This entry searches 14 crystals that contain oxygen for one with a band gap of 6.493 eV, within 0.200 eV. Each candidate is calculated in turn with HSE06@PBE in GPAW. The crystal structures were relaxed with PBEsol before these calculations. The mean atomic mass of each candidate is already known and listed below.

<table>
<tr><th>candidate</th><th>structure</th><th>mean atomic mass (u)</th></tr>
<tr><td>KAuO2</td><td>Cmcm</td><td>67</td></tr>
<tr><td>RbBe2BO3F2</td><td>R32</td><td>22</td></tr>
<tr><td>Ba3MgSn4O12</td><td>Pmm2</td><td>55</td></tr>
<tr><td>NaYSO</td><td>P3m1</td><td>40</td></tr>
<tr><td>CdSe2O5</td><td>C2/c</td><td>44</td></tr>
<tr><td>La4Zr3O12</td><td>R-3</td><td>54</td></tr>
<tr><td>MgZn2In2O6</td><td>R3m</td><td>44</td></tr>
<tr><td>NaCa2LiSi2H2O8</td><td>P1</td><td>19</td></tr>
<tr><td>HfSiGeSnO8</td><td>Cmm2</td><td>44</td></tr>
<tr><td>LaAgO2</td><td>P6_3/mmc</td><td>70</td></tr>
<tr><td>YGaO3</td><td>P3m1</td><td>41</td></tr>
<tr><td>Sr2TeO</td><td>P4/mmm</td><td>80</td></tr>
<tr><td>BaCaZr2O6</td><td>Pm</td><td>46</td></tr>
<tr><td>Bi2O3</td><td>P-42_1c</td><td>93</td></tr>
</table>

Among crystals that contain oxygen, a higher mean atomic mass has mostly gone with a smaller band gap in earlier results. That is a useful guide for picking the next candidate.

A first calculation for Bi2O3 yields a band gap of 2.471 eV. Too low. Moving to a lower mean atomic mass, the next choice is CdSe2O5 (44 u), which yields 4.550 eV. The value falls short, so the search turns to NaCa2LiSi2H2O8, whose mean atomic mass is lower at 19 u. Its result is 6.555 eV. That matches 6.493 eV within the tolerance, so this crystal is the one sought, found after three runs.